For CdSe (wurtzite), the share of Se replaced by S is sought at which the entropy at 298 K equals 40.14 J/(K·mol of atoms) within 0.30 J/(K·mol of atoms). All runs use PBEsol in VASP 6.6.1. Calculations are available only at the following settings: 0, 25, 50, 75 and 100 %.

A first calculation at 75 % returns 38.26 J/(K·mol of atoms).

The result falls short of the target. To find the direction, a second run follows at 50 % and yields 39.99 J/(K·mol of atoms).

The search is complete after two runs, since the result lies within the tolerance.